The strain normal to the plane of Sc4Al2CuAg (P4/mmm) should come to 2.90 % (tolerance 0.30 %). The biaxial strain in the (001) plane is varied, and each setting is calculated with LDA in VASP 6.6.1. The available settings are -2, -1, +1 and +2 %, and no others can be run.

Beginning with -1 %, the value comes out at 1.40 %. Current value too low. As a crystal that is stretched in a plane usually gets thinner across it, -2 % is the setting to try now. It gives 2.93 %. Close enough to 2.90 %. Stopped after two runs. By interpolation, the 2.90 % mark falls near -1.98 %.